## Pressure needed to reach a target Fermi velocity in FePd (P4/mmm)

For FePd (P4/mmm), the question is which pressure gives a Fermi velocity of 4.52 ×10⁵ m/s, within 0.02 ×10⁵ m/s. Calculations with PBE, run in Quantum ESPRESSO, are used to answer it. The data set covers the settings 0, 2.5, 5, 7.5 and 10 GPa and no others.

The search starts at 7.5 GPa, and the value there is 4.70 ×10⁵ m/s.

That lies too high. To learn which way the value moves, a second run is made at 2.5 GPa. It gives 4.52 ×10⁵ m/s.

Since this lies within the tolerance, the search is finished.